# A target minimum direct gap among crystals that contain germanium

The search covers 17 crystals that contain germanium. For each candidate, the unnamed code calculates the minimum direct gap with r2SCAN+rVV10. The target is 4.13 eV, with a tolerance of 0.10 eV. Earlier calculations give the mean nearest-neighbour distance for every candidate. They are listed below.

```
candidate	structure	mean nearest-neighbour distance (Å)
GeBi2Te4	R-3m	3.0265
Mg4SiGeSn2O12	R3	1.9063
GeSnSe2	Pmc2_1	2.5986
Cs2GePbI6	Fm-3m	3.2269
AlGeTe3	P-31m	2.5911
ZrGePb2O6	Amm2	1.9772
Ga2Ge2O5	P-3m1	2.1103
Y2SiGeO7	Cm	1.7761
GeSe2	P6_222	2.3786
SiGeO4	I4_1md	1.7823
K2Ge2Pb2O7	P-3	1.9768
GeSb2S4	R3m	2.6401
InGeBi3Te7	P3m1	3.0215
BaGeO3	R32	2.0529
SiGe	Imm2	2.3715
MgZn2Ge3O6	P3m1	1.9684
HfGeSn2O8	Pm	1.9743
```

Earlier results cover crystals that contain germanium. They show that a larger mean nearest-neighbour distance mostly comes with a smaller minimum direct gap. The workflow uses this to pick candidates.

1. BaGeO3 is calculated first. It gives 1.78 eV.
2. The target is higher than this result. The next choice is Y2SiGeO7, whose mean nearest-neighbour distance is smaller, at 1.7761 Å. It gives 5.08 eV.
3. A straight line through the last two results puts the target at a mean nearest-neighbour distance of about 1.8558 Å. Among the remaining candidates, Mg4SiGeSn2O12 comes nearest, at 1.9063 Å. It gives 3.82 eV.
4. The linear estimate through the last two points is a mean nearest-neighbour distance of about 1.8743 Å. No remaining candidate matches it exactly. SiGeO4 is nearest, at 1.7823 Å, and gives 4.07 eV.

The sought crystal has been found. No further candidates are checked.